## Selecting crystals that contain nickel by their volume per atom

We sought the crystal among 9 crystals that contain nickel whose volume per atom is 11.06 Å³, within 0.20 Å³. The volume per atom was calculated for one candidate at a time with PET-OMat-S in UPET. The candidates and their known mean atomic mass are listed below.

| candidate | structure | mean atomic mass (u) |
|---|---|---|
| NiPt2Ru | Heusler | 137 |
| MnCo2NiB2 | Cm | 42 |
| MnGaNi2 | Heusler | 61 |
| MnFe2CoNi8 | P4mm | 58 |
| Hf2Ni8As3P | Amm2 | 77 |
| ZnFeNiO4 | Imma | 35 |
| AlCo3Ni4 | P2/m | 55 |
| Lu2NiIr | Heusler | 150 |
| NiPtRuSi6 | P3m1 | 58 |

For crystals that contain nickel, earlier results indicate that the volume per atom is mostly larger where the mean atomic mass is higher. The choice of candidates follows this trend.

The first calculation, for MnCo2NiB2, gave 8.87 Å³. To raise the result, the next candidate needed a higher mean atomic mass. MnGaNi2, with 61 u, gave 12.12 Å³. A linear estimate from the last two results places the target near a mean atomic mass of 55 u. The closest remaining candidate is AlCo3Ni4 (55 u), which gave 11.07 Å³. It is therefore the crystal that was looked for. The search required three runs.